# Search over biaxial strain in the (001) plane for a target volume per atom in ReMoTe2S2 (Imm2)

The aim here is to find the biaxial strain in the (001) plane at which ReMoTe2S2 (Imm2) has a volume per atom of 21.602 Å³, within 0.030 Å³. The volume per atom was calculated with PET-OMAD-S in UPET. Only the settings -1.2, 0, +1.2 and +2.4 % are accessible in these calculations.

We started at +2.4 %, which gives 21.742 Å³. At this point the value is too high. It is known that stretching a crystal usually gives it more volume. Following this, we chose 0 %, which gives 21.389 Å³.

Fitting a straight line to the last two points gives an estimate of about +1.4 %. The next run is at the nearest available setting, +1.2 %, and gives 21.611 Å³. With this, the target of 21.602 Å³ is met within the tolerance, and the search is finished after three runs.